# Finding the biaxial strain in the (0001) plane at which LuYO3 (P3m1) reaches a set in-plane stress

I search for the biaxial strain in the (0001) plane that gives LuYO3 (P3m1) an in-plane stress of -7.6 GPa (tolerance 0.7 GPa), calculating with CHGNet 0.3.0 in the chgnet package. I can only run the calculations at -3, -1.5, +1.5 and +3 %.

First run at -1.5 %: -3.7 GPa. More stretching needs more tensile stress. With the current value too high, that points me to -3 %, and the run there gives -8.1 GPa. Close enough to -7.6 GPa. I stop the search after two runs. Interpolating between runs places exactly -7.6 GPa near -2.83 %.